## A target substitution energy among chlorine-doped crystals

We're looking through 9 chlorine-doped crystals for a substitution energy of 2.61 eV, with a tolerance of 0.10 eV. The substitution energy of each candidate is calculated with MACE-MPA-0 in MACE as we go.

We can write down the change in volume per atom for each candidate, since earlier calculations already give it:

| candidate | crystal structure | defect | change in volume (%) |
|---|---|---|---|
| HfTi3O8 | C222 | Cl-doped, cell of 36 atoms | 2.707 |
| Mg6TeSe3S2 | P3m1 | Cl-doped, cell of 48 atoms | −0.547 |
| La2Si2O7 | P2_1/m | Cl-doped, cell of 44 atoms | 2.519 |
| Mg3TeSeS | Imm2 | Cl-doped, cell of 30 atoms | 0.521 |
| YB2C2 | P4/mbm | Cl-doped, cell of 30 atoms | 5.470 |
| LaHf2AgO6 | Pmn2_1 | Cl-doped, cell of 40 atoms | 2.503 |
| Nb2CN | Imm2 | Cl-doped, cell of 32 atoms | 2.855 |
| Cd4Te3Se | Pmm2 | Cl-doped, cell of 32 atoms | 0.939 |
| AlAgTe2 | I-42d | Cl-doped, cell of 32 atoms | 0.803 |

Because earlier results for chlorine-doped crystals show a larger change in volume per atom mostly paired with a higher substitution energy, the change in volume per atom guides which candidate to try. The first candidate is Cl-doped AlAgTe2, and it gives −0.27 eV. This undershoots. The search turns to Cl-doped Nb2CN, whose change in volume per atom is larger at 2.855 %. The result is 2.55 eV. That matches 2.61 eV, so the search ends here after two runs.